To identify which of 11 crystals that contain aluminium reaches a minimum direct gap of 3.53 eV, within 0.10 eV, the candidates are calculated in turn with rSCAN in VASP 6.6.1. All calculations were performed on structures relaxed with PBEsol.

Values of the mean atomic mass are known for all candidates and are summarised below.

| candidate | structure | mean atomic mass (u) |
|---|---|---|
| YSc2Al3N6 | C2 | 28.7 |
| ScAlGaInO6 | R3 | 35.2 |
| AlGa7P8 | P-4m2 | 47.7 |
| Al3Ga4Sb7 | R3m | 86.6 |
| GaAlN2 | P4/mmm | 31.2 |
| Al5As2P3 | Imm2 | 37.8 |
| AlInO3 | R32 | 38.0 |
| Al3Ga3InSb7 | Cm | 89.8 |
| AlBiO3 | R3c | 56.8 |
| AlGa4As3P2 | R3m | 59.3 |
| AlGa2As3 | P3m1 | 65.2 |

The choice is guided by earlier results for crystals that contain aluminium, in which those with a higher mean atomic mass mostly have a smaller minimum direct gap. Al3Ga3InSb7 is calculated first and yields 0.91 eV. As the value is too low, AlInO3 is calculated next, its mean atomic mass being lower at 38.0 u. The result is 3.56 eV. With this result, the search is concluded. This crystal meets the target.